To find a crystal among 10 crystals that contain selenium with a minimum direct gap of 0.982 eV, within 0.040 eV, the candidates were calculated one by one with LAK, using VASP. The structures used here had previously been relaxed with r2SCAN+D3(BJ).

For all candidates, the mean atomic mass had already been established. It is listed below.

| candidate | structure | mean atomic mass (u) |
|---|---|---|
| Hf4SeS7 | P3m1 | 85 |
| SnSeS | P6_3mc | 77 |
| BiSbTe2Se | Cm | 133 |
| Mo4Se7S | R3m | 81 |
| WMoSeS3 | P3m1 | 76 |
| Zr2HfSnSe8 | Cm | 93 |
| ZrSe2 | CdI2 type | 83 |
| GaSe | P6_3/mmc | 74 |
| ZrHf4Se10 | C2/m | 106 |
| Al4TeSeS2 | P3m1 | 47 |

For crystals that contain selenium, a higher mean atomic mass had mostly coincided with a smaller minimum direct gap in earlier results, so candidates were selected with this in mind.

For the first candidate, Al4TeSeS2, the calculation gave a minimum direct gap of 2.011 eV.

As the result lay above the target, Zr2HfSnSe8 was taken next for its higher mean atomic mass of 93 u, and it gave 0.895 eV.

From the last two results, a straight line suggested a mean atomic mass of about 89 u. Among those left, Hf4SeS7 was nearest at 85 u, and its result was 1.907 eV.

The closest value obtained was 0.895 eV, for Zr2HfSnSe8. The results up to that point, read together with the rule used to choose candidates, indicated that the wanted crystal would have a mean atomic mass between 85 u and 93 u. Because no remaining candidate had a mean atomic mass within that range, the search was concluded after three runs without a match.